## A screen of crystals of three elements by mean nearest-neighbour distance

To find a crystal with a mean nearest-neighbour distance of 2.21 Å within 0.02 Å among 9 crystals of three elements, candidates are calculated one after another with PW91 in Quantum ESPRESSO. The table gives the known mean atomic mass of every candidate.

| candidate | structure | mean atomic mass (u) |
|---|---|---|
| TiWGe | R3m | 101 |
| LiCuSb | P6_3mc | 64 |
| NbMoN2 | P-3m1 | 54 |
| ZrHfO4 | P-4m2 | 56 |
| RbBiO3 | cubic perovskite | 68 |
| GaInP2 | P3m1 | 62 |
| ZrVC2 | P4/mmm | 42 |
| SnSiO4 | Cmmm | 35 |
| Zn2SeS | P3m1 | 60 |

For crystals of three elements, earlier results link a higher mean atomic mass with a larger mean nearest-neighbour distance in most cases, which indicates where to look next.

First, TiWGe is calculated, giving a mean nearest-neighbour distance of 2.77 Å. With the result above the target, the search moves to a lower mean atomic mass and takes LiCuSb (64 u), which gives 2.66 Å. Since the result exceeds the target, the next choice is ZrVC2, whose mean atomic mass of 42 u is lower. It yields 2.21 Å. This is the crystal sought, and the search ends.